### Setting the minimum direct gap of AlInB2N4 (Pm) by biaxial strain in the (010) plane

Using GPAW 26.7.0 at the PBE level, we searched for the biaxial strain in the (010) plane giving AlInB2N4 (Pm) a minimum direct gap of 0.39 eV, within 0.03 eV. We can carry out calculations at 0, +1, +2 and +3 %, and at no other settings.

We started at +3 %, which gives 0.17 eV. The opening run used the end setting and fell short. Only one side of the range is left to try, so the next run uses +1 %, giving 0.60 eV.

Drawing a straight line through the last two results suggests about +2.0 %. The nearest setting we can use is +2 %, giving 0.39 eV. This is close enough to 0.39 eV, and the search ends after three runs.